Which biaxial strain in the (100) plane gives V2FeRu (P4/mmm) a density of 8.435 g/cm³, within 0.005 g/cm³? We address this with CHGNet 0.3.0 calculations in the chgnet package. Calculations are available only at -1.6, -0.8, 0, +0.8 and +1.6 %.

Our first run uses 0 % and returns 8.418 g/cm³. The current result is too low. It is known that stretching a crystal usually lowers its density. This points to −0.8 %, which yields 8.438 g/cm³. At −0.8 %, we obtain 8.438 g/cm³. This satisfies the target of 8.435 g/cm³.